The question here is at which biaxial strain in the (0001) plane the minimum direct gap of Zn3TeSeS (P3m1) reaches 0.77 eV, within 0.01 eV, and we answer it with GLLB-SC calculations in GPAW. These calculations start from structures that had already been relaxed with PBE. Only the settings -1.5, -0.75, 0, +0.75 and +1.5 % are available for runs, so the search is limited to these.

The search begins at 0 %, where the value is 0.84 eV.

This is too high, and a single run does not tell us which way to go, so a second run is made at −1.5 %. It gives 0.76 eV.

The result is within the tolerance, which completes the search after two runs.